## Finding a crystal with the right lattice parameter a among crystals of space group Pmmm that contain palladium

Let's find a crystal among 10 crystals of space group Pmmm that contain palladium whose lattice parameter a is 2.617 Å, within 0.050 Å. We run the unnamed code with PBEsol on one candidate at a time. We don't have to calculate the mean atomic mass. It is already known for all candidates:

\begin{tabular}{lr}
\hline
candidate & mean atomic mass (u) \\
\hline
FeCo2Pd & 70.03 \\
AlCuPd2 & 75.84 \\
Fe3Ni5PdPt3 & 96.06 \\
NiCuPd4Sn2 & 98.17 \\
Fe2Ni4PdPt & 81.00 \\
NiAuPd4Sn2 & 114.85 \\
CoPd & 82.68 \\
MnFeNi3Pd3 & 75.77 \\
NiAgPd4Sn2 & 103.71 \\
VPdPt & 117.48 \\
\hline
\end{tabular}

We can use a trend from earlier results: among crystals of space group Pmmm that contain palladium, the mean atomic mass and the lattice parameter a mostly rise together. So when the lattice parameter a should be larger, we pick a candidate whose mean atomic mass is higher.

We begin with AlCuPd2. The calculation gives 3.402 Å. The result exceeds the target. The next choice, FeCo2Pd, has a lower mean atomic mass of 70.03 u and gives 2.603 Å. This is the crystal we were looking for, so the search ends here.